For Cd5SeS4 (Imm2), the task is to find the strain along [001] under uniaxial stress at which the uniaxial stress comes to −1.933 GPa, give or take 0.200 GPa. The runs were done with Stillinger-Weber in LAMMPS 22 Jul 2025. Keep in mind that we can only run the calculations at -2.4, -1.2, +1.2 and +2.4 %, so the answer has to be one of those settings.

A first run at +1.2 % gives 0.975 GPa. The current result is too high, and more stretching needs more tensile stress. Putting those two together, the next setting to try was −1.2 %. It gave −1.025 GPa. The last two points, joined by a straight line, hit the target at about −2.3 %. The nearest setting to that is −2.4 %, which comes out at −2.025 GPa. This result is within the tolerance, which ends the search.

Below are all the runs described above, listed in the order I made them.

```
strain (%)  uniaxial stress (GPa)
1.2                         0.975
−1.2                       −1.025
−2.4                       −2.025
```